In this part I wanted to find out which of 10 crystals that contain lead has a minimum direct gap of 1.18 eV, within 0.08 eV. I calculated the minimum direct gap for one candidate at a time with r2SCAN+rVV10+SOC in the unnamed code. For each candidate, the volume per atom is known from earlier calculations, as shown in the following table.

| candidate | structure | volume per atom (Å³) |
|---|---|---|
| CdPbPF | P4/nmm | 19.834 |
| ZnPbS2 | P-6m2 | 27.585 |
| PbSe | Cmcm | 28.360 |
| PbBi2Te2S2 | R-3m | 30.106 |
| Zn4PbTe5 | R3m | 31.032 |
| PbH9C3Cl | P2_1/m | 11.505 |
| ZnPbTeSe | R3m | 31.669 |
| Zn4PbSe5 | R3m | 24.929 |
| PbTiO3 | P4mm | 12.718 |
| PbSb2O6 | P-31m | 14.502 |

Among crystals that contain lead, a larger volume per atom mostly goes with a smaller minimum direct gap, according to earlier results. This helped me decide which candidate to try.

1. I began the search with ZnPbTeSe and obtained 0.90 eV.
2. Because the result was too low, I looked for a smaller volume per atom and chose PbBi2Te2S2 at 30.106 Å³. I got 0.18 eV.
3. For PbBi2Te2S2, the value went in the wrong direction, which shows that the volume per atom alone does not decide the result. I kept on with the search. Since the result was below the target, I moved to a smaller volume per atom and tried Zn4PbSe5 (24.929 Å³), which gave 1.23 eV.

I took this crystal as the answer, having made three runs.